The goal is a crystal with a formation energy of −1.569 eV/atom. A deviation of up to 0.100 eV/atom is accepted. There are 11 crystals of space group Fm-3m to choose from. We calculate them one by one with PBEsol in VASP. The mean atomic mass of each candidate is already known. The table lists it.

| candidate | mean atomic mass (u) |
|---|---|
| La2ZnSnO6 | 55.8 |
| Sr2TaGaO6 | 52.2 |
| Mn6GaInC2 | 53.8 |
| Fe2SnPbO6 | 53.4 |
| Tl3Ag | 180.3 |
| CrW3 | 150.9 |
| Li6CoCl8 | 25.6 |
| Cs2ZrI6 | 124.3 |
| CsKMg2F6 | 33.5 |
| Cs2PdCl6 | 65.0 |
| RbTlCl3 | 79.2 |

The choice follows a trend seen in earlier results for crystals of space group Fm-3m. Those with a higher mean atomic mass mostly have a higher formation energy.

We start with Tl3Ag. The calculated formation energy is 0.143 eV/atom. This is too high. So a crystal with a lower mean atomic mass is next: Cs2ZrI6, with a mean atomic mass of 124.3 u. It gives −1.472 eV/atom. This crystal meets the target of −1.569 eV/atom. No more candidates need testing.